## Setting the mean nearest-neighbour distance of K2SeBr3Cl3 (R-3m) by variation of share of K replaced by Rb

The aim is to find the share of K replaced by Rb that brings the mean nearest-neighbour distance of K2SeBr3Cl3 (R-3m) to 2.7108 Å, within a tolerance of 0.0010 Å. The calculations are carried out with PBE+D3(BJ) in VASP 6.6.1. Calculations could be carried out only at the following settings: 0, 25, 50, 75 and 100 %.

A first calculation was made at 25 %. It gave 2.7043 Å. As the value is too low and the direction is not yet known, a second point was calculated at 75 %. The result was 2.7171 Å. The last two results, joined by a straight line, indicate roughly 50 %. At 50 %, the closest setting, the result was 2.7110 Å. The result agrees with the target of 2.7108 Å within the tolerance, so no further runs are needed. The search took three runs.